The question is at which pressure the lattice parameter c of ZrHfO4 (Pc) reaches 5.27 Å, within 0.02 Å. Calculations with PBE in CP2K 2026.2 answer it. Runs are available only at 0, 4, 8, 12 and 16 GPa.

The first setting is 0 GPa. It gives 5.34 Å. So far the result is too high. Because pressure usually shortens the lattice parameters, the search moved to 8 GPa. That run gave 5.17 Å. From a straight line through the last two runs, the target lies at about 3.3 GPa. At 4 GPa, the nearest setting, the result is 5.27 Å. No further runs are needed. The tolerance is met.